# Exercise: setting the minimum optical phonon frequency of TiO2 (P4_2/mnm) by changing the biaxial strain in the (001) plane

Using r2SCAN+D3(BJ) in the unnamed plane-wave code, we search for the biaxial strain in the (001) plane at which the minimum optical phonon frequency of TiO2 (P4_2/mnm) equals 86.73 cm⁻¹ within 1.00 cm⁻¹. In this exercise, calculations are limited to -1, -0.5, 0, +0.5 and +1 %.

The calculation at +1 % comes out at 67.63 cm⁻¹. With 0 %, the next run gives 87.00 cm⁻¹. This is the only direction left, because the first run used the last setting at one end of the range and its value was too low. The run at 0 % gives 87.00 cm⁻¹ and so meets the target. We needed two runs to get here.